Setting the volume per atom of FePt (P4/mmm) through the choice of pressure

We seek the pressure at which the volume per atom of FePt (P4/mmm) reaches 12.79 Å³ within 0.02 Å³, using calculations with MEAM in LAMMPS 22 Jul 2025. Computations were restricted to 0, 1.5, 3 and 6 GPa.

A first run at 0 GPa gives 13.15 Å³. The result is too high. It is known that pressure lowers the volume per atom, which points to 3 GPa. The run at 3 GPa gives 12.96 Å³. A linear estimate from the last two runs puts the target at about 5.7 GPa. The nearest setting available is 6 GPa, which gives 12.78 Å³. This lies within tolerance, so the search stops after three runs.

Below, each run is listed in the order in which it was carried out.

| pressure (GPa) | volume per atom (Å³) |
|---|---|
| 0 | 13.15 |
| 3 | 12.96 |
| 6 | 12.78 |